We want to find the biaxial strain in the (10-10) plane at which Al6Sb2As3P (P3m1) has a density of 3.572 g/cm³, allowing a tolerance of 0.008 g/cm³. The calculations use PBE in VASP. We were able to run the calculations at -0.8, 0, +0.8 and +1.6 %, and at no other settings.

We begin at 0 %, which yields 3.635 g/cm³. Because stretching a crystal usually lowers its density, a result that is too high tells us which side of the range to try next. We therefore choose +1.6 % and obtain 3.555 g/cm³. The values at 0 % and +1.6 % lie on opposite sides of the target, so +0.8 % is chosen next. The result is 3.595 g/cm³. Since the settings +0.8 % and +1.6 % are neighbours and their results bracket the target of 3.572 g/cm³ without either falling within the tolerance, no available setting satisfies the requirement. The closest is +1.6 %, which gives 3.555 g/cm³. A straight-line estimate puts the target at about +1.26 %.